The question was at which pressure the lattice parameter a of Sc2Ge2Te5 (R3m) reaches 4.056 Å, within 0.002 Å. We answered it with rev-vdW-DF2 calculations in VASP. Calculations could be set up at 0, 0.5, 1 and 1.5 GPa and at no other settings.

The first run, at 0 GPa, gave 4.086 Å.
Because pressure usually shortens the lattice parameters and the last result was too high, the next setting followed directly: 0.5 GPa. Its run gave 4.070 Å.
Following a straight line through the last two points, the target should be reached near 0.94 GPa. We used 1 GPa, the nearest available setting, and obtained 4.056 Å.
With that, the target was met and the search was closed.

Below, the runs described so far are listed in the order they were carried out.

| pressure (GPa) | a (Å) |
|---|---|
| 0 | 4.086 |
| 0.5 | 4.070 |
| 1 | 4.056 |